# Target density of InAs (wurtzite) by varying the biaxial strain in the (0001) plane

Question: which biaxial strain in the (0001) plane gives InAs (wurtzite) a density of 5.23 g/cm³, to within 0.02 g/cm³? Runs with VASP at the PBE level settle it. The calculations are limited to -2, -1, 0, +1 and +2 %.

Starting at +2 %, we obtain 5.16 g/cm³.

+1 % is run next, because the value is too low and stretching a crystal usually lowers its density. It gives 5.24 g/cm³.

The target, 5.23 g/cm³, is met within tolerance, and the search ends.

By interpolation, the value 5.23 g/cm³ itself lies at about +1.12 %.